Task: find the biaxial strain in the (001) plane at which the mean nearest-neighbour distance of Ga4AsP3 (P-4m2) reaches 2.3317 Å within 0.0010 Å, using LDA calculations in VASP. Runs are possible only at -2.4, -1.6, -0.8 and 0 %.

The run at 0 % comes out at 2.3518 Å. So far the value is too high, and stretching a crystal usually moves its atoms apart. This points to -0.8 %, giving 2.3450 Å. The last two runs, joined by a straight line, point to about -2.36 %. At -2.4 %, the closest available, the result is 2.3311 Å. This matches 2.3317 Å within the tolerance. The search ends after three runs.